I looked for the share of Te replaced by Se at which SnTe (rock salt) has a lattice parameter a of 6.04 Å, within 0.02 Å. The runs used PET-OMAD-S in UPET 0.3.1. We can only run it at 0, 25, 50, 75 and 100 %.

I started at 0 %. That gave 6.28 Å. The value from the first run was too high, and that run already used an extreme setting. So the search can only go one way. 50 % comes next and gives 6.13 Å. A straight line through the two latest results hits the target near 80 %. The nearest setting is 75 %, and there the result was 6.05 Å. This lies within the tolerance of the target. The search took three runs.

Below is each run I described, in the same order.

| share replaced (%) | a (Å) |
|---|---|
| 0 | 6.28 |
| 50 | 6.13 |
| 75 | 6.05 |